Question: which share of Ga replaced by Al gives ZnGa4CdO8 (C2/m) a lattice parameter b of 5.9642 Å, to within 0.0100 Å? Runs with VASP at the PBE level settle it. The calculations are limited to 0, 25, 50, 75 and 100 %.

At 50 %, the starting value is 6.0778 Å. That is too high, and one run does not show which way to go, so a second run follows at 100 %. It gives 5.9588 Å. That is within tolerance, so no further run is needed. The search took two runs. By interpolation, the value 5.9642 Å itself lies at about 97.7 %.